Question: what pressure gives Mg3Zn2O5 (R-3m) a volume per atom of 9.244 Å³, within 0.020 Å³? The runs below use rigid-ion Morse as implemented in LAMMPS. The settings I can compute are limited to 0, 2, 4 and 8 GPa.

At 0 GPa, the result is 9.335 Å³. So far the result is too high. Because pressure lowers the volume per atom, the next run used 2 GPa. It gives 9.233 Å³. The value is close enough to 9.244 Å³, so I end the search after two runs. Exactly 9.244 Å³ would lie at roughly 1.78 GPa, interpolating between runs.